## CoAg (WC type): surface energy controlled by thickness of a film with (11-20) faces

A series of PBEsol calculations with VASP was used to identify the thickness of a film with (11-20) faces at which the surface energy of CoAg (WC type) comes to 1.34 J/m², within 0.01 J/m². Calculations are available only at the following settings: 4, 5.3, 6.7 and 8 Å.

We began at 6.7 Å, which yields 1.28 J/m². The result is too low. Because one run does not reveal the trend, a further calculation at 8 Å was carried out, giving 1.18 J/m².

The previous change moved the value away from the target. A run on the opposite side, at 5.3 Å, yields 1.34 J/m². The tolerance is thus satisfied, and the search terminates after three runs.